Calculations with PBE in VASP serve to establish the pressure at which LaTiO3 (P-3m1) attains a volume per atom of 13.364 Å³, within 0.050 Å³. The available runs are restricted to the settings 0, 2.5, 5 and 10 GPa.

The first run, at 5 GPa, gives 12.885 Å³.

As the current value is too low and pressure lowers the volume per atom, the search moves to 0 GPa. The result there is 13.375 Å³. This meets the target within the tolerance, and the search is concluded.